**Searching crystals that contain silicon for a wanted band gap**

We search 13 crystals that contain silicon for a band gap of 3.3 eV, within 0.2 eV, calculating one candidate after another with G0W0@PBE as implemented in VASP. All calculations start from structures that had already been relaxed with r2SCAN. The candidates and their known mean atomic mass are as follows.

```
candidate   structure  mean atomic mass (u)
Si3Sn           P-4m2                  50.7
Si2GeSnO8         P-1                  31.3
Si4Ge5Sn          I-4                  59.4
SiGe2SnO8         P-1                  35.0
Si3GeO8          C2/m                  23.7
Si11Ge             C2                  31.8
Y2Si2O7          C2/m                  31.5
Si2Sn2Se7S         P1                  73.2
SiGe2SnO8        Imm2                  35.0
Si2Sn            Imm2                  58.3
SnSiO4         P2_1/c                  35.1
SiSn3O8          P2/m                  42.7
Hf2SiGeO8        Cmmm                  48.8
```

Earlier results for crystals that contain silicon show that those with a higher mean atomic mass mostly have a smaller band gap, which helps guide the choice here.

First up is Si3GeO8, which gives 6.8 eV. Too high, so a higher mean atomic mass is called for. The next choice is Hf2SiGeO8, at 48.8 u, and it yields 3.4 eV. That settles it: this is the crystal the search set out to find.